The target is a volume per atom of 11.67 Å³ for ZrHfTi2O8 (Pmmm), with a tolerance of 0.04 Å³. The biaxial strain in the (001) plane is varied, and each setting is calculated with PBE in the unnamed plane-wave code. Only the values -2, -1, 0, +1 and +2 % can be sampled in the calculations.

We start at -2 %. The result is 11.48 Å³. The last value was too low. It is known that stretching a crystal usually gives it more volume. This points to 0 % as the next setting. The run gave 11.86 Å³.

A straight line through the last two runs reaches the target at about -1.0 %. The nearest available setting is -1 %, which gives 11.67 Å³. This result lies close enough to the target of 11.67 Å³. The search stops after three runs.